Search for a target bulk modulus among crystals with the zinc-blende structure that contain tellurium

Calculations with PET-OMAD-S in UPET 0.3.1 determine the bulk modulus of 8 crystals with the zinc-blende structure that contain tellurium, one at a time, until one comes to 49.6 GPa, within 2.0 GPa. The following values of volume per atom come from earlier calculations on the candidates.

```
candidate,volume per atom (Å³)
YTe,38.7
ZnTe,28.0
BeTe,22.1
RhTe,25.2
HgTe,34.7
PdTe,26.6
MgTe,33.3
CdTe,34.3
```

Earlier results for crystals with the zinc-blende structure that contain tellurium show that those with a larger volume per atom mostly have a lower bulk modulus. This trend guided the choice of candidates. HgTe comes first and gives a bulk modulus of 37.4 GPa. Since the value is below the target, MgTe is chosen for its smaller volume per atom of 33.3 Å³. Its result is 40.3 GPa. By a straight line through the two latest results, the target lies near a volume per atom of 28.8 Å³. The nearest remaining candidate is ZnTe, with 28.0 Å³, which gives 49.1 GPa. This is the crystal that was looked for, and the search ends.